The in-plane stress of ScSb (rock salt) as a function of the biaxial strain in the (110) plane

The question here is which biaxial strain in the (110) plane brings the in-plane stress of ScSb (rock salt) to -1.4 GPa within 0.1 GPa, and we address it with PBEsol in the unnamed plane-wave code. Only the settings -1, -0.5, +0.5 and +1 % were available for the calculations, and any answer must be drawn from them.

The first run, at +1 %, gives 1.3 GPa. The value so far was too high. Because more stretching needs more tensile stress, the next run used +0.5 %, which gave 0.6 GPa.

The straight line through the two latest points crosses the target at about -0.93 %, and the nearest available setting, -1 %, yields -1.4 GPa. The result falls within the tolerance, which ends the search after three runs.